This entry tracks a search over share of Ga replaced by In for ScAl2Ga3N6 (Cm). The target is a band gap of 4.4 eV within 0.2 eV, and each run uses PBEsol0 in VASP. The geometries used here come from an earlier relaxation with r2SCAN. Of all possible settings, only 0, 33.3, 66.7 and 100 % can be used in a run.

Starting point 0 % yields 4.7 eV.

With the starting run at the edge of the range and its value too high, all remaining candidates lie on one side. Result for 66.7 %: 3.4 eV.

Results at 0 % and 66.7 % fall on either side of the target, so the search moves to 33.3 %, between them, and gets 3.9 eV.

No setting meets the tolerance. 0 % and 33.3 % are neighbours and bracket 4.4 eV, yet both miss. The nearer one is 0 %, with 4.7 eV. Linear interpolation puts the target at roughly 12 %.